Which of 14 crystals that contain molybdenum has a minimum direct gap of 0.96 eV, within 0.04 eV? Calculations in VASP with r2SCAN+D3(BJ) answer this, one candidate after another. The table below gives the formation energy for each candidate. These values come from earlier calculations.

\begin{tabular}{lrr}
\hline
candidate & structure & formation energy (eV/atom) \\
\hline
Mo4TeSe4S3 & P3m1 & -0.778 \\
WMoS4 & Pmmn & -1.021 \\
W3MoTe2S6 & Pm & -0.752 \\
Mo2TeSe2S & P3m1 & -0.678 \\
MoTeSe & P6\_3mc & -0.506 \\
Mo2SeS3 & P-3m1 & -0.971 \\
WMo2S6 & P-6m2 & -1.022 \\
MoTeSe & P-6m2 & -0.498 \\
MoTeSe & P-3m1 & -0.499 \\
CdMoTeO6 & P-42\_1m & -1.706 \\
Mo4Se7S & R3m & -0.788 \\
Mo3SnS8 & P-6m2 & -0.772 \\
WMo3Se2S6 & Pmm2 & -0.958 \\
W2Mo2Te5S3 & Pm & -0.460 \\
\hline
\end{tabular}

Earlier results for crystals that contain molybdenum show a pattern. Those with a higher formation energy mostly have a smaller minimum direct gap. This guides our choice among them.

The first candidate is W3MoTe2S6. Its minimum direct gap comes out at 1.48 eV. This result is too high. A crystal with a higher formation energy is tried next. That is MoTeSe (P6_3mc), with a formation energy of -0.506 eV/atom. It gives 1.31 eV. The value lies above the target. So the next candidate should have a higher formation energy. We take W2Mo2Te5S3, whose formation energy is -0.460 eV/atom. The result is 0.94 eV. This crystal meets the target within the tolerance. No further candidates are needed.